# Finding the biaxial strain in the (001) plane that gives AlP (zinc blende) a specified mean nearest-neighbour distance

At which biaxial strain in the (001) plane does the mean nearest-neighbour distance of AlP (zinc blende) come to 2.402 Å, within 0.001 Å? Calculations with RPBE, carried out in GPAW 26.7.0, are used to answer this. A run may be performed at each of the settings -1, 0, +1 and +2 %, but at no other setting.

The first run, at -1 %, gives 2.393 Å. The result so far is too low, and since stretching a crystal usually moves its atoms apart, the setting +1 % is the appropriate next step. It gives 2.410 Å. Drawing a straight line through the last two points puts the target near +0.1 %. The next run is therefore made at 0 %, the nearest available setting, and gives 2.402 Å. This lies within the tolerance of the target value, and no further runs are needed.